The question here concerns Si2GeSn3N8 (Cm): for what pressure is its band gap equal to 1.301 eV, within 0.020 eV? I address it with PBEsol, as implemented in the unnamed code. Calculations are available only at the following settings: 0, 2.5, 5 and 10 GPa.

I started the search at 0 GPa, where the value comes out as 1.130 eV. I began at one end of the range of settings, and the result there was too low. All remaining candidates lie on the opposite side, so the second run uses 5 GPa. It gives 1.258 eV.

I continued in the same direction, to 10 GPa, since the previous step had not gone far enough. The result there is 1.363 eV. Between 5 GPa and 10 GPa, which are adjacent among the available settings, the result passes through 1.301 eV, but neither setting gives a value within the tolerance. I therefore report 5 GPa as the closest, with 1.258 eV. Linear interpolation places the target at about 7.0 GPa.